The task: find, among 9 crystals that contain molybdenum, a crystal whose formation energy equals −1.21 eV/atom to within 0.07 eV/atom. vdW-DF-C09 calculations in SIESTA 5.4.2 handle one candidate at a time.

The table below lists the known mean atomic mass of each candidate.

```
candidate         mean atomic mass (u)
WMoSe4 (P3m1)                       99
MoSnS4 (P-6m2)                      57
WMoO6 (Pm)                          47
MoO3 (Pnma)                         36
ReMoSe2S2 (P3m1)                    84
MoSi2 (I4/mmm)                      51
HfMoSi (Ima2)                      101
Tl2MoO6 (P-31m)                     67
V3MoO8 (Cm)                         31
```

To choose candidates, we use a trend from earlier results: among crystals that contain molybdenum, a higher mean atomic mass mostly comes with a higher formation energy.

WMoSe4 comes first. Its formation energy is −0.40 eV/atom.

We need a lower mean atomic mass and take Tl2MoO6, with 67 u. It returns −1.25 eV/atom.

With this the target −1.21 eV/atom is reached, and this crystal is our answer. The search uses two runs.